There are 15 crystals that contain potassium to choose from, and the target is a mean nearest-neighbour distance of 3.124 Å, within 0.050 Å. Each candidate gets its own PBEsol calculation in the unnamed plane-wave code. For every candidate, the mean atomic mass is known in advance, as follows.

```
candidate           mean atomic mass (u)
KScZr2O6 (Amm2)                    36.25
KAgO (I4/mmm)                      54.32
KPbAs (P4_2/mmc)                  107.07
K2AlInTe4 (I-42m)                  91.30
RbKPb2I6 (P4/mmm)                 130.04
KAgGeO3 (C2/c)                     44.60
KCdSb (P4/nmm)                     91.09
KLiTa2O6 (R32)                     50.39
KLaTiO4 (P4/nmm)                   41.41
CsK3F4 (Pm-3m)                     40.77
KScHf2O6 (I-42m)                   53.70
KCrSbO3 (Imm2)                     43.48
CsKNb2O6 (P4/mmm)                  45.38
KEuHfNbO6 (P4/nmm)                 55.84
K2ZnCdBi2 (P-6m2)                 112.32
```

For crystals that contain potassium, earlier calculations suggest that the mean nearest-neighbour distance is mostly larger when the mean atomic mass is higher. The choice of candidates follows that trend. A calculation for KAgGeO3 opens the search and yields 1.979 Å. Below the target, then. Next in line is K2ZnCdBi2, chosen for its higher mean atomic mass of 112.32 u, and it gives 3.107 Å. That matches the target of 3.124 Å, so this crystal is the one sought.